I wanted to know at which biaxial strain in the (001) plane the mean nearest-neighbour distance of ScIn3N4 (Pm-3m) reaches 2.2346 Å, within 0.0050 Å. I answered this with calculations using PBEsol in VASP. My runs can be set up at -4.5, -3, -1.5 and 0 % and nowhere else.

The first run, at 0 %, gives 2.3066 Å.

So far the value is too high. Since stretching a crystal usually moves its atoms apart, I moved to -1.5 %, which gives 2.2720 Å.

The linear estimate from the last two runs is about -3.1 %. I used -3 %, the nearest setting available, and it gives 2.2374 Å.

That result lies close enough to the target of 2.2346 Å, and the search stops after three runs.